The aim was to find the strain along [0001] under uniaxial stress at which ZrTa2C3 (P-3m1) has a density of 11.66 g/cm³, to within 0.01 g/cm³, using PBEsol calculations in the unnamed plane-wave code. The available runs are restricted to 0, +0.8, +1.6 and +2.4 %, and intermediate settings were not computed.

Starting at 0 %, we obtain 11.81 g/cm³.
The value so far is too high, and since stretching a crystal usually lowers its density, the next run moved to +1.6 %, which gave 11.72 g/cm³.
The last two runs, joined by a straight line, suggest roughly +2.67 %, and the nearest setting we could use, +2.4 %, yields 11.67 g/cm³.
With this the target of 11.66 g/cm³ is met within the tolerance, and the search is complete.